At which biaxial strain in the (001) plane does the strain normal to the plane of C (diamond) come to 0.6 %, within 0.1 %? This is determined by calculations with PBE+D3(BJ) in CP2K. Calculations are restricted to the settings -2.4, -1.2, +1.2 and +2.4 %.

The initial calculation is made at -1.2 % and returns 0.3 %. The result so far is too low, and a crystal that is stretched in a plane usually gets thinner across it. On that basis the search continues with -2.4 %, which returns 0.6 %. The search ends here, since the result is close enough to the target. Total: two runs.